Here is the search for a density of 17.73 g/cm³, within 0.30 g/cm³, among 10 crystals that contain platinum. The density was calculated for one candidate at a time, with PBEsol in the unnamed code. The mean atomic mass of every candidate is already known and is listed below.

| candidate | structure | mean atomic mass (u) |
|---|---|---|
| Ta2Pt | I4/mcm | 186 |
| AgPtMo6 | Pm-3 | 110 |
| Al3Pt2 | P-3m1 | 94 |
| Nb3Co6PtW3 | Cm | 106 |
| CrPdPt2 | P4/mmm | 137 |
| Li2PtO2 | Immm | 48 |
| MnFeNiPt | P4mm | 91 |
| K2PtC2 | P-3m1 | 59 |
| Ni3Pt | Cmmm | 93 |
| PdPtGe | Pm | 125 |

Within crystals that contain platinum, earlier results point to a higher density for those with a higher mean atomic mass in most cases, so I used that as a guide. The search began with Li2PtO2, giving 7.71 g/cm³. Too low, so I moved to a crystal with a higher mean atomic mass, namely CrPdPt2 (137 u), which gave 15.95 g/cm³. Since the result is below the target, I picked Ta2Pt, whose mean atomic mass is higher, at 186 u. It came out at 17.83 g/cm³. This crystal fits the target, so no further candidates needed checking.